**Identifying a crystal with a specified formation energy among crystals of space group Cmmm**

Among 11 crystals of space group Cmmm, a crystal is sought whose formation energy lies within 0.1000 eV/atom of −0.4147 eV/atom. The formation energy is obtained candidate by candidate from PBE calculations in VASP.

Earlier calculations give the following values of the mean nearest-neighbour distance for the candidates.

| candidate | mean nearest-neighbour distance (Å) |
|---|---|
| LiInO2 | 2.01 |
| Ba2SrTi2SnO9 | 2.16 |
| Ni3RuSi8 | 2.37 |
| TaNb3P4 | 2.53 |
| Hf2Sn3O10 | 2.09 |
| Fe5Co3 | 2.46 |
| TaVSi2 | 2.50 |
| CeNi4Pb | 2.54 |
| Lu3TaO7 | 2.08 |
| NbTeO | 2.32 |
| TaIr3O8 | 2.00 |

Earlier results for crystals of space group Cmmm show that those with a larger mean nearest-neighbour distance mostly have a higher formation energy, and this guides the choice of candidates.

The search started from LiInO2, for which the calculated formation energy is −1.6776 eV/atom. The last result is too low, so a crystal with a larger mean nearest-neighbour distance was taken next: NbTeO, with a mean nearest-neighbour distance of 2.32 Å. It gave −1.2199 eV/atom. As the value is too low, the search moved to a larger mean nearest-neighbour distance, taking Fe5Co3 (2.46 Å). The outcome was −0.0314 eV/atom. The last two results, taken on a straight line, point to a mean nearest-neighbour distance of approximately 2.41 Å. This is best matched among the remaining crystals by Ni3RuSi8, with 2.37 Å. The result was −0.3582 eV/atom. As this agrees with the target of −0.4147 eV/atom, the crystal in question is the one sought, found after four runs.